The biaxial strain in its plane at which GaIn5Se6 (single layer) reaches a target mean nearest-neighbour distance

At which biaxial strain in its plane does the mean nearest-neighbour distance of GaIn5Se6 (single layer) come to 2.599 Å, within 0.001 Å? We determine this with PBEsol in GPAW. Calculations are possible at 0, +1, +2 and +3 % and at no intermediate or further settings.

Our first run uses +2 % and returns 2.608 Å.
The value so far is too high. Since stretching a crystal usually moves its atoms apart, the next run moves to 0 %, which gives 2.590 Å.
A straight line through the two latest results crosses the target near +1.0 %. We therefore calculate at +1 %, the nearest setting, and get 2.599 Å.
The result meets the target within the tolerance, and the search stops after three runs.

All runs discussed above appear below, listed in the order in which they ran.

```
strain (%)	mean nearest-neighbour distance (Å)
2	2.608
0	2.590
1	2.599
```